We look for the strain along [001] under uniaxial stress that gives TiGa5Co (P4/mmm) a density of 7.03 g/cm³, to within 0.01 g/cm³, using PBE in VASP 6.6.1. The only settings we can calculate are -2, -1, 0, +1 and +2 %.

We start at 0 % and get 6.99 g/cm³. The current value is too low. Because stretching a crystal usually lowers its density, the search continues with -1 % and gets 7.01 g/cm³.

We fit a straight line to the last two runs, which hits the target near -2.0 %. The run at -2 %, closest to that, gives 7.04 g/cm³. We stop at -2 %, where the value of 7.04 g/cm³ meets the target. The search uses three runs.